The strain along [0001] under uniaxial stress at which RbLuSe2 (R-3m) has a mean nearest-neighbour distance of 2.9498 Å (tolerance 0.0010 Å) is determined from a series of SevenNet-0+D3(BJ) calculations with SevenNet 0.13.0. Calculations are available only at -3, -1.5, 0, +1.5 and +3 %.

Run 1: 0 %, result 2.9627 Å. The result is too high. The next setting, −1.5 %, was taken on the side indicated by the fact that stretching a crystal usually moves its atoms apart. It gave 2.9561 Å. The straight line through the previous two results meets the target at roughly −2.9 %, so the next run is at −3 %, the closest setting available. It gives 2.9502 Å. This is within the tolerance of the target, and the search ends.